At which pressure does the width of the top valence band of SrHfO3 (I4/mcm) come to 0.56 eV, within 0.01 eV? This is answered with PBEsol in the unnamed plane-wave code. The available runs are limited to -2, -1, 0, 1.8, 4.2, 9, 18, 30, 45 and 60 GPa.

The first run, at 0 GPa, gives 0.43 eV.

This is too low. One run does not show which way to go. So a second run is made at -1 GPa. It gives 0.42 eV.

A linear estimate from the last two runs puts the target near 13.0 GPa. The closest available setting is 9 GPa, which gives 0.53 eV.

This is closer, but still short of the target. The next run goes on to 30 GPa. It gives 0.59 eV.

A straight line through the last two runs reaches the target at about 19.5 GPa. The nearest setting available is 18 GPa. It gives 0.56 eV.

That is within the tolerance, so no further run is needed.